The task is to find the biaxial strain in the (0001) plane at which ScGa2InO6 (P3m1) has a mean nearest-neighbour distance of 2.0280 Å, to within 0.0007 Å. The mean nearest-neighbour distance is calculated with PET-OMat-S+D3(BJ) in UPET. Only the settings -0.5, 0, +0.5 and +1 % are available for the runs, so the answer has to be one of these.

We start at -0.5 %. The result is 2.0235 Å. The value so far is too low. Since stretching a crystal usually moves its atoms apart, the next setting to try is +0.5 %, which gives 2.0301 Å. A straight line through the last two runs reaches the target at about +0.18 %. The nearest available setting is 0 %, which gives 2.0268 Å. The search ends without a match. The results for 0 % and +0.5 %, which sit next to each other among the available settings, lie on either side of 2.0280 Å, and neither is within the tolerance. The best of them is 0 % with 2.0268 Å. A straight line between them meets the target near +0.18 %.